**Search over pressure for the volume per atom of TiSiP2I2 (Pm)**

TiSiP2I2 (Pm), volume per atom. Want 25.674 Å³, within 0.100 Å³. Will scan pressure. r2SCAN+D3(BJ) calculations in GPAW. We can compute at 0, 0.5, 1 and 2 GPa and at no other settings.

First calculation at 0 GPa gives 26.359 Å³.

So far the value is too high. We know that pressure lowers the volume per atom. That points to 0.5 GPa, which gives 25.669 Å³. The result is within the tolerance. The search is finished after two runs.